A target change in volume per atom among point defects in crystals that contain sulfur

Which of 15 point defects in crystals that contain sulfur has a change in volume per atom of -0.95 %, within 0.20 %? We calculate the change in volume per atom for one candidate at a time, with PBE+D3(BJ) in VASP. The table below shows the distance to the site's neighbours for each candidate, taken from earlier calculations.

| candidate | crystal structure | defect | mean distance to neighbours (Å) |
|---|---|---|---|
| VMoTe2S2 | P-6m2 | 25% As | 2.545 |
| WMoS4 | P-6m2 | I-doped, cell of 24 atoms | 2.782 |
| SnSeS | Cm | Br-doped, cell of 24 atoms | 2.887 |
| Pt4Te3Se3S2 | P3m1 | 25% Cl | 2.674 |
| Pd3P2S8 | P-3m1 | 16.7% In | 2.779 |
| BiSBr | Pnma | Sn-doped, cell of 24 atoms | 2.747 |
| ZrTiS4 | P-3m1 | V-doped, cell of 24 atoms | 2.404 |
| HfSnS4 | C2/m | 16.7% Al | 2.453 |
| Hf2TeSe2S | P3m1 | Cl-doped, +1.2% biaxial strain in the (0001) plane, cell of 24 atoms | 2.696 |
| W2Mo2SeS7 | P3m1 | Bi-doped, cell of 48 atoms | 2.865 |
| ReWMo2S8 | Pmm2 | Fe-doped, cell of 24 atoms | 2.339 |
| TaWS4 | P-3m1 | Sc-doped, cell of 36 atoms | 2.516 |
| NbSn2S6 | P-3m1 | 25% In | 2.589 |
| W2Mo2Se3S5 | P3m1 | As-doped, cell of 36 atoms | 2.537 |
| GaInS2 | R3m | Sn-doped, cell of 28 atoms | 2.700 |

We draw on earlier results for point defects in crystals that contain sulfur. In these, a larger distance to the site's neighbours mostly means a larger change in volume per atom. That steers the choice.

First we calculate Br-doped SnSeS. We get 1.72 %. The result lies above the target. The next candidate needs a smaller distance to the site's neighbours. We take NbSn2S6 with 25% In (2.589 Å) and get -0.55 %. We draw a straight line through the last two points. It predicts the target near a distance to the site's neighbours of 2.536 Å. The closest remaining candidate is As-doped W2Mo2Se3S5 (2.537 Å). Its result is -0.60 %. Too high. Sc-doped TaWS4 has a smaller distance to the site's neighbours, 2.516 Å. Its result is 0.91 %. Against expectation, Sc-doped TaWS4 takes us further from the target. Other factors besides the distance to the site's neighbours matter. We keep searching. We need a lower value, so we move to a smaller distance to the site's neighbours. Fe-doped ReWMo2S8 has 2.339 Å and gives -1.02 %. Fe-doped ReWMo2S8 gives -1.02 %, which meets the target of -0.95 %. We stop after five runs.